The task is to find, among 10 crystals of space group P-6m2 that contain ruthenium, one with a c-axis phonon-limited resistivity at 300 K of 14.9 μΩ cm ± 1.0 μΩ cm. Candidates are calculated one after another with PBEsol in the unnamed code. The Drude plasma energy of each candidate is known from earlier calculations and is listed in the table below.

| candidate | Drude plasma energy (eV) |
|---|---|
| RhRu3 | 7.52 |
| TaRuGe | 5.74 |
| AlRu5 | 5.94 |
| RhRu5 | 7.92 |
| NbRuGe | 5.52 |
| VRuGe | 5.18 |
| CuRu5 | 6.69 |
| CuRu3 | 6.67 |
| IrRu5 | 8.20 |
| NiRu5 | 7.07 |

In earlier results for crystals of space group P-6m2 that contain ruthenium, those with a higher Drude plasma energy mostly had a lower c-axis phonon-limited resistivity at 300 K. This trend is used to decide which candidate to try next.

Starting with AlRu5, the calculated c-axis phonon-limited resistivity at 300 K is 34.8 μΩ cm.

The result lies above the target, which points to a higher Drude plasma energy. The next candidate is IrRu5, with 8.20 eV, and it gives 7.1 μΩ cm.

Joining the last two results by a straight line gives a Drude plasma energy of roughly 7.56 eV for the target. The nearest candidate left is RhRu3 (7.52 eV), and it gives 10.5 μΩ cm.

From the last two points, a straight line suggests a Drude plasma energy of about 6.64 eV. Among those left, CuRu3 is closest at 6.67 eV. Its result is 13.3 μΩ cm.

The search is concluded at this step. Given the rule that guided it and the values obtained, the Drude plasma energy sought lies between 5.94 eV and 6.67 eV. Among the candidates that have not been tried, there is none in this range. For comparison, the closest result was that of CuRu3, at 13.3 μΩ cm, after four runs in total.